## What pressure gives ZrTe2 (CdI2 type) the wanted mean nearest-neighbour distance

Target for ZrTe2 (CdI2 type): a mean nearest-neighbour distance of 2.89 Å, within 0.01 Å. I vary the pressure and calculate each setting with PBE+D3(BJ) in VASP. I can only run the calculations at 0, 2, 4 and 6 GPa.

First run at 6 GPa: 2.84 Å.

The value so far is too low. Since pressure usually brings the atoms closer together, I moved to 2 GPa, which gives 2.87 Å.

Taking the last two points as a straight line puts the target at roughly -0.7 GPa, so I go to 0 GPa, the nearest setting. It gives 2.89 Å.

Close enough to 2.89 Å. I stop the search after three runs.